In this example we ask at which shear strain between [010] and [100] the mean nearest-neighbour distance of Ti2NbVSi8 (C222) reaches 2.500 Å, within 0.001 Å. We answer the question with calculations using PET-MAD-S 1.6 in UPET 0.3.1. Only the settings 0, +2.25, +4.5 and +6.75 % are available for the calculations.

The first run, at 0 %, gives 2.504 Å. Since the first run sat at the edge of the available settings and its value was too high, the remaining settings all lie on one side. Of these, +2.25 % is tried next and gives 2.500 Å. The result meets the target of 2.500 Å within the tolerance, and no further runs are needed.